Finding the strain along [0001] under uniaxial stress that gives GeSn (wurtzite) the wanted density

I want to know at what strain along [0001] under uniaxial stress the density of GeSn (wurtzite) comes to 5.30 g/cm³, within 0.01 g/cm³, and I determine this from PW91 calculations run in GPAW. For this check, calculations are possible at -2.4, -1.2, 0, +1.2 and +2.4 % only, and I cannot add intermediate settings.

Starting point: 0 %, with a result of 5.34 g/cm³. It is known that stretching a crystal usually lowers its density. The value I have is too high, so I stepped to +2.4 % on the appropriate side and obtained 5.25 g/cm³. From the last two runs, a linear estimate points to about +1.1 %, so I chose +1.2 % as the nearest available setting. It gives 5.30 g/cm³. This value is acceptable, and I stopped the search.